We determine the pressure at which GaCo (CsCl type) attains a mean nearest-neighbour distance of 2.381 Å to within 0.003 Å, using HISS in the unnamed code. Only the settings 0, 5, 10, 15 and 20 GPa are admissible for the calculations.

We start at 0 GPa and obtain 2.441 Å. The value obtained so far is too high. It is known that pressure usually brings the atoms closer together, so the search moves to 5 GPa and obtains 2.423 Å. The last two results, joined by a straight line, meet the target at roughly 16.7 GPa. At 15 GPa, the nearest setting, the calculation yields 2.393 Å. A linear estimate from the last two points places the target near 19.0 GPa. We run the closest setting, 20 GPa, and obtain 2.380 Å. The result is close enough to the target of 2.381 Å, so no further runs are needed.